Aim: find the biaxial strain in the (110) plane at which GaAs (zinc blende) has a band gap of 4.99 eV, within 0.03 eV, using ωB97X in VASP 6.6.1. The structures were relaxed beforehand with r2SCAN, a different method. The only available settings are -1, 0, +1 and +2 %.

First run at +1 %: 5.24 eV. The result is too high. To find the direction, a second run is made at 0 %, which gives 5.47 eV. The linear estimate from the last two runs is about +2.1 %, so the next run is at +2 %, the nearest setting: 4.99 eV. The target, 4.99 eV, is reached within tolerance, so the search ends here after three runs.